**Setting the shear strain between [0001] and [1-100] for a target maximum zone-centre phonon frequency without LO shift in ZrRuN2 (R-3m)**

For ZrRuN2 (R-3m), the goal is a maximum zone-centre phonon frequency without LO shift of 620 cm⁻¹, with a tolerance of 2 cm⁻¹. The setting to vary is the shear strain between [0001] and [1-100], and each run is an r2SCAN calculation in VASP. The available runs cover 0, +1.2, +2.4 and +3.6 % and nothing in between.

We start at 0 % and obtain 591 cm⁻¹. The search began at one boundary of the settings, where the value proved too low. Moving to the only side left, it tries +2.4 % and finds 620 cm⁻¹. The value meets the target of 620 cm⁻¹ within the tolerance. The search is complete after two runs.